We want to find the biaxial strain in the (010) plane at which Al3GaO6 (Cm) has a band gap of 3.483 eV, give or take 0.030 eV. The runs use PBE in the unnamed plane-wave code. The set of settings that can be run is fixed to 0, +1.5, +3 and +4.5 %.

The first run, at 0 %, gives 3.683 eV. With the first run at the end of the range already too high, every remaining candidate lies on one side. The workflow picks +3 % and obtains 3.256 eV. A straight line through the last two runs reaches the target at about +1.4 %. The nearest available setting is +1.5 %, which gives 3.474 eV. This meets the target within the tolerance. The search took three runs in total.